The goal is a minimum direct gap of 6.112 eV, within 0.200 eV. We test 12 crystals of space group I4/mcm one by one, using PBE0@PBE in GPAW. The structures come from an earlier relaxation with PBEsol. The mean atomic mass is known for every candidate. It is listed below.

```
candidate,mean atomic mass (u)
ZrPb3O5,88.09
SrSnO3,50.87
YAlO3,32.78
RbInTe2,113.87
LaAlO3,42.78
LuAlO3,49.99
SrHfO3,62.82
RbPb2I5,141.80
SrZrO3,45.37
AlBiO3,56.79
NaPdPSe4,68.04
CsPbBr3,115.96
```

In earlier results for crystals of space group I4/mcm, a smaller minimum direct gap mostly comes with a higher mean atomic mass. Candidates are chosen with this in mind.

A first calculation, for NaPdPSe4, gives 2.787 eV. Since the value is too low, we try YAlO3. Its mean atomic mass of 32.78 u is lower. The result is 6.294 eV. The tolerance is met. The search is complete after two runs.